### MnCdSe2 (Cm): determination of the biaxial strain in the (001) plane required for a specified band gap

We require the biaxial strain in the (001) plane that brings the band gap of MnCdSe2 (Cm) to 0.613 eV (tolerance 0.001 eV). Runs were made with GPAW with local orbitals at the LDA level. All structures were first relaxed at the r2SCAN level. For this study, calculations are possible at -1.6, -0.8, 0, +0.8 and +1.6 % and at no other setting.

At +0.8 % the result is 0.559 eV.

The value is below the target. With only one point the direction is unknown, so we tried 0 %, which gives 0.606 eV.

Moving the right way, but not far enough: the search continued to -0.8 %, giving 0.613 eV.

The value falls within tolerance, which concludes the search after three runs.